# Control of the electron affinity of BiIO (single layer) by biaxial strain in its plane

rSCAN calculations with GPAW 26.7.0 locate the biaxial strain in its plane giving BiIO (single layer) an electron affinity of 5.064 eV (tolerance 0.020 eV). Calculations are available only at 0, +0.75, +1.5 and +2.25 %.

We begin at 0 % and obtain 4.771 eV. The opening run at an extreme setting came out too low, which leaves settings on one side only. At +1.5 %, the value is 5.013 eV. Continuing beyond the last setting to +2.25 % gives 5.127 eV. The neighbouring settings +1.5 % and +2.25 % bracket the target of 5.064 eV, but neither result is within tolerance. The closest is +1.5 %, with 5.013 eV. Linear interpolation between the two reaches the target at about +1.84 %.